This search looks for the biaxial strain in the (001) plane that gives VCoSi (half-Heusler) a volume per atom of 13.501 Å³ ± 0.030 Å³. The runs are made with r2SCAN in the unnamed plane-wave code. The available settings are limited to 0, +1, +2 and +3 %.

The search starts at 0 %. The result is 12.984 Å³. So far the value is too low. It is known that stretching a crystal usually gives it more volume. This points to +1 % as the next setting. The result is 13.148 Å³. A linear estimate from the last two runs puts the target at about +3.2 %. The closest setting on offer is +3 %. It gives 13.489 Å³. This meets the target of 13.501 Å³. The search took three runs.